**Finding a match in minimum optical phonon frequency among crystals of space group I-4**

The question is which of 8 crystals of space group I-4 has a minimum optical phonon frequency of 218.5 cm⁻¹, within 2.0 cm⁻¹. I calculated the minimum optical phonon frequency with SevenNet-0 in SevenNet, one candidate at a time. From earlier calculations we already know the bulk modulus of every candidate:

```
candidate   bulk modulus (GPa)
Mg2SiSnP4                 64.5
Mg2SiSnSb4                40.5
Ca2WTeO8                  69.0
Mg2SiSnN4                139.2
Cd4SiGeO8                 75.0
YV2InO8                  137.4
ZnAgAsO4                  46.3
Mg2SiSnAs4                46.2
```

The earlier results for crystals of space group I-4 point to a trend: a higher bulk modulus mostly goes along with a higher minimum optical phonon frequency. That's what guides the choice here.

The first calculation is for Mg2SiSnP4. It gives 107.2 cm⁻¹. That's too low, so next is a crystal with a higher bulk modulus: YV2InO8, at 137.4 GPa. It gives 110.3 cm⁻¹. The value falls short, so the search moves to a higher bulk modulus. Mg2SiSnN4, with 139.2 GPa, comes out at 218.2 cm⁻¹. This crystal fits 218.5 cm⁻¹, which means the search is over after three runs.